The biaxial strain in the (0001) plane is sought at which the band gap of GaAlN2 (P3m1) reaches 2.73 eV, within 0.01 eV. This is answered by calculations with PBE in VASP 6.6.1. Calculations can be carried out at -1.5, -0.75, 0, +0.75 and +1.5 %, and at no other settings.

At 0 %, a first value of 2.70 eV is obtained. The value is too low. Which way to go cannot be told from one run. A second run at +1.5 % gives 2.55 eV. The last step went the wrong way. So the next run is made on the other side, at −0.75 %. It gives 2.73 eV. The tolerance is met, so no further runs are needed.